**Locating a desired maximum zone-centre phonon frequency without LO shift among crystals of four elements**

The question here is which of 15 crystals of four elements has a maximum zone-centre phonon frequency without LO shift of 650 cm⁻¹, within 20 cm⁻¹. I calculated the maximum zone-centre phonon frequency without LO shift for one candidate at a time with PBEsol in the unnamed code.

The candidates and their known mean atomic masses are as follows.

| candidate | structure | mean atomic mass (u) |
|---|---|---|
| Zr2TaWN2 | P4mm | 95.9 |
| TiMnCo4Pb2 | P4/nmm | 94.1 |
| ZrHfSiGe | P4/mmm | 92.6 |
| Ba3Ti2SnO9 | Cmm2 | 51.4 |
| ScAl2InN4 | P-42m | 33.7 |
| BaZr2SnO6 | Pmm2 | 53.4 |
| Ti2RuMoN2 | Imm2 | 53.5 |
| Ba3Hf2SnO9 | P4/mmm | 68.8 |
| In2BiSbTe4 | C2/m | 133.8 |
| TiAlCoPt | P4mm | 82.2 |
| WMoSi2Ge2 | Cmmm | 80.2 |
| Ga4SbAs2N | Pmm2 | 70.6 |
| ScCu2N2Cl | P-6m2 | 39.3 |
| Al4SiSnO10 | Amm2 | 25.9 |
| HfTiAsC | P4/mmm | 78.3 |

Among crystals of four elements, a higher mean atomic mass has mostly gone with a lower maximum zone-centre phonon frequency without LO shift in earlier results. This guided the choice of candidates.

A first calculation for Al4SiSnO10 gave 909 cm⁻¹. To bring the value down, I chose Ti2RuMoN2, whose mean atomic mass is higher at 53.5 u. Its result was 630 cm⁻¹. This crystal is the one that was sought, and the search ended after two runs.